The search covers 12 crystals of three elements, with a target volume per atom of 16.18 Å³ and a tolerance of 0.80 Å³. Calculations are made with PET-OMat-S in UPET 0.3.1, one candidate at a time.

Each candidate is listed below together with its known mean atomic mass.

```
candidate,mean atomic mass (u)
Co2NiRh (P4/mmm),69.87
RbLiS2 (P3m1),39.13
CeCo2Ge2 (I4/mmm),80.65
Ti2CdC (P6_3/mmc),55.04
InAuTe2 (R3m),141.75
TaNb5As6 (Amm2),91.25
InAu2Pd (Pmmm),153.79
La2PdO4 (I4/mmm),64.03
CsPbCl3 (I4/mcm),89.29
Ru3MoSi4 (P-6m2),63.94
TiCoAg2 (P4mm),80.64
Al4AuPt (Cccm),83.33
```

The choice is guided by a trend seen in earlier results for crystals of three elements: the mean atomic mass and the volume per atom mostly rise together.

The search starts with La2PdO4, for which 15.11 Å³ is obtained. Since the value is too low, Co2NiRh is calculated next for its higher mean atomic mass of 69.87 u. The result is 11.75 Å³. Co2NiRh does not follow the rule of thumb, as its result moved away from the target. The mean atomic mass thus does not account for everything, and the search is continued. Since the value is too low, CsPbCl3 is calculated next for its higher mean atomic mass of 89.29 u. The result is 36.71 Å³. From a straight line through the two latest results, a mean atomic mass of about 73.32 u is expected. Of the remaining crystals, TiCoAg2 (80.64 u) is nearest, giving 15.79 Å³. This matches 16.18 Å³ within the tolerance, so the search is concluded with this crystal.